The width of the top valence band of BN (wurtzite) as a function of uniaxial strain along z

This search seeks the uniaxial strain along z for which BN (wurtzite) has a width of the top valence band of 5.15 eV, with a tolerance of 0.01 eV. Each run is a PBE calculation performed in the unnamed plane-wave code. Calculations are available only at the following settings: 0, +0.6, +1.2, +1.8, +2.4 and +3 %.

Starting at 0 %, one obtains 5.37 eV. The first run used the extreme setting, and the value it gave is too high. Only settings on one side of the range remain, so +1.8 % is tried next. It gives 5.21 eV. Drawing a straight line through the two most recent points, one expects the target at roughly +2.47 %. The run at +2.4 %, the nearest available setting, gives 5.15 eV. This is within the tolerance around the target, and no further runs are needed. The search required three runs in total.

The following table summarises all runs in the sequence in which they were performed.

| strain (%) | top valence band width (eV) |
|---|---|
| 0 | 5.37 |
| 1.8 | 5.21 |
| 2.4 | 5.15 |